For ZnO (wurtzite), the biaxial strain in the (0001) plane is sought at which the in-plane stress comes to 3.07 GPa, with a tolerance of 0.60 GPa. The runs are PBEsol calculations performed in Quantum ESPRESSO. The available runs are restricted to -3, -1.5, +1.5 and +3 %, and no intermediate settings can be computed.

The first run, at −1.5 %, gives −3.21 GPa. The current value is too low. It is known that more stretching needs more tensile stress. The search therefore moves to +1.5 %, which yields 3.15 GPa. The result is within the tolerance, so the search is complete after two runs.